Finding the biaxial strain in the (10-10) plane at which LuAl2GaO6 (R3) reaches a set minimum direct gap

For LuAl2GaO6 (R3), find the biaxial strain in the (10-10) plane at which the minimum direct gap comes to 3.42 eV within 0.05 eV. Each run is a calculation with PBEsol in GPAW. The crystal structures were relaxed beforehand with another method, PBE. Results can be obtained for -1.2, 0, +1.2 and +2.4 %, and for no other settings.

To begin, +2.4 % is tried, giving 3.26 eV. Result of the first run: too low, at an extreme setting. That leaves the settings on one side only. Next: 0 %, which gives 3.69 eV. From the last two runs, a linear estimate gives about +1.5 %. Of the settings available, +1.2 % is nearest: 3.51 eV. As the target of 3.42 eV sits between the results of the neighbouring settings +1.2 % and +2.4 % and neither is within the tolerance, no setting fits. +1.2 % is the closer of the two, at 3.51 eV. Drawing a straight line between the two results, the target would be met at about +1.6 %.